I wanted to know at which biaxial strain in the (0001) plane the density of LiTaO3 (R-3c) reaches 6.948 g/cm³, within 0.020 g/cm³. I answered this with calculations using PET-OMat-S+D3(BJ) in UPET. The answer has to come from runs at 0, +1.5, +3 and +4.5 %, as I cannot run at any other setting.

The first run, at +3 %, gives 7.074 g/cm³. So far the value is too high. Since stretching a crystal usually lowers its density, I moved to +4.5 %, which gives 6.938 g/cm³.

With this result the search is finished, after two runs in total. Interpolated between the runs, the value of exactly 6.948 g/cm³ lies at about +4.39 %.